## A target minimum direct gap among crystals of three elements

Which of 8 crystals of three elements has a minimum direct gap of 1.7 eV, within 0.1 eV? We calculate the minimum direct gap with RPBE in the unnamed plane-wave code, one candidate after another. For each candidate, the formation energy is already known from earlier calculations:

\begin{tabular}{lrr}
\hline
candidate & structure & formation energy (eV/atom) \\
\hline
SnSiO4 & Cmmm & -1.7595 \\
Li8Se3O & Pm-3m & -1.2388 \\
TaBC2 & P6\_3mc & 0.4603 \\
Li8Te3O & Pm-3m & -1.0442 \\
Li8S3O & Pm-3m & -1.3317 \\
Zn4SeS3 & P3m1 & -0.7460 \\
SiGeO4 & Cmmm & -1.8447 \\
Cd4SeS3 & P3m1 & -0.6332 \\
\hline
\end{tabular}

Among crystals of three elements, a higher formation energy mostly goes with a smaller minimum direct gap, according to earlier results. The search uses this to pick the next candidate. We begin with SiGeO4, which gives 2.5 eV. We continue with Li8Se3O, whose formation energy is higher at -1.2388 eV/atom, because the last result is too high. This yields 2.5 eV. Since the result is too high, the next candidate has a higher formation energy. We choose Cd4SeS3 (-0.6332 eV/atom) and obtain 0.8 eV. From a linear estimate through the last two results, the target lies at a formation energy of about -0.9538 eV/atom. The closest remaining crystal, Li8Te3O (-1.0442 eV/atom), gives 1.8 eV. The result matches the target within the tolerance, which identifies this crystal as the one sought.